To see where the volume per atom of Pd2Pt2Si3Ge (Pm) comes to 14.761 Å³ within 0.030 Å³, I varied the biaxial strain in the (001) plane and calculated each case with PBEsol in VASP. Of all the settings, only -2, -1, 0, +1 and +2 % are open to me for runs.

The first calculation was at 0 %. It came out at 15.060 Å³.
The value so far was too high. Since stretching a crystal usually gives it more volume, I knew which side to go to, and the next run at −2 % gave 14.769 Å³.
Close enough to the target, so I stopped here.